## Target transverse speed of sound in crystals of space group P-4m2 that contain nitrogen

Goal: a transverse speed of sound of 4.790 km/s, within 0.100 km/s, among 12 crystals of space group P-4m2 that contain nitrogen. Method PET-OMAD-S, program UPET 0.3.1, one crystal per run.

Known mean atomic mass for all candidates:

\begin{tabular}{lr}
\hline
candidate & mean atomic mass (u) \\
\hline
Pt2BrN & 121.0 \\
GaInN2 & 53.1 \\
YGaN2 & 46.7 \\
Ga2PN & 46.1 \\
Ni2NF & 37.6 \\
Al2PN & 24.7 \\
B2PN & 16.7 \\
Y3GaN4 & 49.1 \\
GaAlN2 & 31.2 \\
ScInN2 & 46.9 \\
GaIn3N4 & 58.8 \\
InBN2 & 38.4 \\
\hline
\end{tabular}

Among crystals of space group P-4m2 that contain nitrogen, those with a higher mean atomic mass have mostly had a lower transverse speed of sound in earlier results, so the search uses mean atomic mass as a guide.

1. First candidate: InBN2. Transverse speed of sound: 4.297 km/s.
2. Below target, so lower mean atomic mass next: GaAlN2, mean atomic mass 31.2 u, gives 4.745 km/s.

This crystal fits. No further candidates checked.